Using MACE-MPA-0 in MACE 0.3.16, candidates from 12 crystals that contain silver are calculated one after another until one has a maximum zone-centre phonon frequency without LO shift of 348 cm⁻¹, within 20 cm⁻¹. Known mean nearest-neighbour distance of the candidates, from earlier calculations, is listed below.

| candidate | structure | mean nearest-neighbour distance (Å) |
|---|---|---|
| CuAgSnBi | P3m1 | 2.7447 |
| ScAgO3 | cubic perovskite | 2.1691 |
| CoAgSn2 | P-3m1 | 2.6367 |
| Ag3P | ReO3 type | 2.4059 |
| Ag3NO4 | P-43n | 1.7746 |
| LiGa2Ag | Heusler | 2.7970 |
| ZnAg2SnO4 | C2/m | 2.1080 |
| AgMo5 | P2/m | 2.6793 |
| LaAgPbTeO6 | F-43m | 2.1712 |
| TiAg3 | P4/mmm | 2.9071 |
| CoAgC2 | Amm2 | 1.7522 |
| Ag2AuSn | Pm | 2.9681 |

Guide for crystals that contain silver, from earlier results: a larger mean nearest-neighbour distance mostly comes with a lower maximum zone-centre phonon frequency without LO shift. First: CoAgSn2, with a maximum zone-centre phonon frequency without LO shift of 193 cm⁻¹. To bring the value up, Ag3P follows, whose mean nearest-neighbour distance of 2.4059 Å is smaller. Result: 335 cm⁻¹. With this result the search is complete: this crystal meets 348 cm⁻¹.